The minimum direct gap of 12 crystals that contain arsenic is calculated one candidate at a time, with PBE+D3(BJ) in GPAW, until one reaches 1.34 eV within 0.05 eV. Geometries come from a prior relaxation with PBE.

For all candidates the mean atomic mass is known and listed below.

| candidate | structure | mean atomic mass (u) |
|---|---|---|
| Al2Ga5InAs8 | Cm | 69.8 |
| Al2GaAsP2 | P3m1 | 43.4 |
| AlIn2As2P | Cm | 72.9 |
| AlGa5As3P3 | Pm | 57.8 |
| AlGa2As3 | P3m1 | 65.2 |
| Ga2AsP | R3m | 61.3 |
| AlGa3AsP3 | Cm | 50.5 |
| BAs | zinc blende | 42.9 |
| GaInAsP | R3m | 72.6 |
| Ga2AsP | Pmn2_1 | 61.3 |
| BiSbAs2O10 | P-1 | 45.8 |
| GaSb2AsP2 | Cm | 75.0 |

Within crystals that contain arsenic, earlier results show mean atomic mass and minimum direct gap mostly moving in opposite directions, a higher mean atomic mass with a smaller minimum direct gap. This guides the search. Ga2AsP (R3m) is calculated first and gives 0.76 eV. The value lies below the target, so AlGa3AsP3 is chosen for its lower mean atomic mass, 50.5 u. It yields 1.35 eV. This is within the tolerance, and the search stops at this crystal after two runs.